**Selecting by band gap from a set of crystals that contain lutetium**

We look for a crystal with a band gap of 2.8 eV, give or take 0.1 eV, among 8 crystals that contain lutetium. The calculations use r2SCAN in VASP and are done for one candidate at a time. The structures were not relaxed with the same method: that step was done earlier with PBEsol. For each candidate, the mean atomic mass is known in advance. It is listed here.

\begin{tabular}{lrr}
\hline
candidate & structure & mean atomic mass (u) \\
\hline
LuRe6Sn6 & P6/mmm & 154.19 \\
LuAlO3 & R32 & 49.99 \\
LaLuFe2O6 & R32 & 52.16 \\
LaLu2YO6 & P4/mmm & 67.38 \\
CsLu2AsC & P4mm & 113.96 \\
CeLuMgGe2 & Cmmm & 96.93 \\
LuNbS4 & I-4m2 & 66.02 \\
LuVO4 & I4\_1/a & 48.32 \\
\hline
\end{tabular}

For crystals that contain lutetium, earlier results suggest that the band gap tends to be smaller when the mean atomic mass is higher. We let this guide the search. For the first candidate, CsLu2AsC, we obtain a band gap of 0.8 eV. Too low. We therefore choose LaLu2YO6, whose mean atomic mass is lower (67.38 u), and find 2.5 eV. From a straight line through the last two results we estimate a mean atomic mass of 59.16 u. The nearest candidate left is LuNbS4, with 66.02 u, giving 0.0 eV. The value for LuNbS4 is further from the target than before. This shows that the mean atomic mass alone does not fix the result, and the search continues. We are below the target, so we move to LuVO4, with a lower mean atomic mass of 48.32 u. Its result is 2.9 eV. This crystal meets the requirement, and we stop here after four runs.